We search 8 crystals of space group P2_1/c for an effective hole mass of 1.5 mₑ, within 0.1 mₑ, and calculate the effective hole mass for one candidate at a time with HSE06+D3 in VASP.

The following table shows the band gap of the candidates, which earlier calculations provide.

| candidate | band gap (eV) |
|---|---|
| H2SeC4N | 3.72 |
| SiS2 | 4.32 |
| H2C4NO | 4.16 |
| MgH6C2 | 4.88 |
| H3C5 | 3.29 |
| GeH3F | 7.08 |
| H4CSN2 | 5.56 |
| SnS2 | 3.05 |

Earlier results for crystals of space group P2_1/c show that those with a larger band gap mostly have a larger effective hole mass. I use this to guide the choice.

For the first candidate, H4CSN2, we obtain 2.9 mₑ.

With the result above the target, we turn to a smaller band gap. The candidate H3C5 has a band gap of 3.29 eV and gives 1.5 mₑ.

The search stops here, after two runs, because this crystal meets the target closely enough.